A target bulk modulus among crystals that contain nitrogen

For 9 crystals that contain nitrogen, the question is which one has a bulk modulus of 125 GPa, give or take 10 GPa. The bulk modulus of each candidate is calculated in turn with PBEsol in the unnamed plane-wave code. Earlier calculations give the volume per atom for every candidate, as listed here.

```
candidate,structure,volume per atom (Å³)
Ti3NbN4,Cmmm,9.613
TiNbCN,Pmm2,10.532
ZrHf2C2N,P3m1,12.133
TaVN2,P-6m2,9.572
ZrHfMo2N4,P4/mmm,10.733
KMgScN2,P-4m2,18.851
BeInN,Cmce,13.162
Al4GaN5,R3m,10.664
NbVN2,P-62m,9.579
```

Earlier results for crystals that contain nitrogen show that those with a larger volume per atom mostly have a lower bulk modulus. This guides the choice of candidates.

1. The search begins with NbVN2, which gives 343 GPa.
2. Too high. The search turns to BeInN, whose volume per atom of 13.162 Å³ is larger, and finds 82 GPa.
3. The last two results, joined by a straight line, point to a volume per atom near 12.572 Å³. Next is ZrHf2C2N, whose volume per atom of 12.133 Å³ is the closest remaining. The result is 255 GPa.

No crystal was found. The search rule, together with the values computed so far, places the wanted volume per atom between 12.133 Å³ and 13.162 Å³. None of the candidates not yet computed lies in this window. For reference, the nearest result was that of BeInN: 82 GPa.